I want to find which of 8 films that contain beryllium has a minimum direct gap of 4.677 eV, within 0.080 eV. I calculate the minimum direct gap one candidate at a time with r2SCAN in VASP 6.6.1.

I list the mean nearest-neighbour distance of each candidate here, as known from earlier calculations.

```
candidate          crystal structure   film  mean nearest-neighbour distance (Å)
ZnBeHgTe3(010)                    Cm  4.3 Å                                2.474
Zn2BeS3(11-20)                  P3m1  3.7 Å                                2.128
Be4CdSe2S3(11-20)                R3m  3.6 Å                                2.077
Zn2BeTeS2(010)                  Imm2  5.9 Å                                2.275
ZnBeCdSe3(11-20)                P3m1  4.0 Å                                2.299
BeSe(110)                zinc blende  3.6 Å                                2.130
MgBeHgS3(11-20)                 P3m1  5.8 Å                                2.235
CaBe2As2(11-20)                P-3m1  5.8 Å                                2.366
```

In earlier results for films that contain beryllium, the mean nearest-neighbour distance and the minimum direct gap mostly move in opposite directions, with a larger mean nearest-neighbour distance usually meaning a smaller minimum direct gap. This guides my choice. My first calculation is for ZnBeHgTe3(010). The result is 2.154 eV. The result is too low. Next is BeSe(110), whose mean nearest-neighbour distance is smaller at 2.130 Å, and it gives 4.622 eV. This crystal meets the target within the tolerance, and I stopped after two runs.